# Adjustment of strain along [11-20] under uniaxial stress to reach a set uniaxial stress for CdHgSeS (P3m1)

Calculations with PBE in VASP were used to find at which strain along [11-20] under uniaxial stress the uniaxial stress of CdHgSeS (P3m1) came to 0.3 GPa, within 0.1 GPa. The runs were restricted to the following settings: -1.5, -0.75, +0.75 and +1.5 %.

At -1.5 %, the starting point, the result was -0.6 GPa.
The result up to this point was too low. Because more stretching needs more tensile stress, the setting was changed to -0.75 %. This gave -0.3 GPa.
A linear estimate from the last two runs gave about +0.75 %, and the calculation was therefore made at +0.75 %, the nearest setting, yielding 0.3 GPa.
This lay within the tolerance, and no further settings were tried.

A record of all runs, kept in the order in which they were made, follows.

```
strain (%)	uniaxial stress (GPa)
-1.5	-0.6
-0.75	-0.3
0.75	0.3
```